**Which of the crystals of space group Pm-3m has the wanted bulk modulus**

The aim is to find, among 10 crystals of space group Pm-3m, one whose bulk modulus comes to 37.9 GPa, within 8.0 GPa. I ran PET-MAD-S 1.6 in UPET 0.3.1 for one candidate at a time.

From earlier calculations I already have the mean nearest-neighbour distance of every candidate. They are listed here:

| candidate | mean nearest-neighbour distance (Å) |
|---|---|
| Ge4TeS3 | 2.7971 |
| La3ScC | 2.8560 |
| CaPb3F8 | 2.4549 |
| Ti3TaC4 | 2.1879 |
| Ta3MoC4 | 2.2176 |
| In4Se3S | 2.9074 |
| Hf4C3N | 2.3060 |
| Zr3TaC4 | 2.3231 |
| Hf3TaC4 | 2.2941 |
| Na4BrF3 | 2.5602 |

For crystals of space group Pm-3m, the earlier data suggest a pattern: the mean nearest-neighbour distance and the bulk modulus mostly move in opposite directions. So when I needed a lower bulk modulus, I looked at candidates with a larger mean nearest-neighbour distance. The search began with Zr3TaC4, which gave a bulk modulus of 218.3 GPa. Since the result was too high, the next candidate needed a larger mean nearest-neighbour distance. I chose La3ScC, with 2.8560 Å, and got 38.1 GPa. Since this result is within the tolerance, I stopped here. This is the crystal the search was for.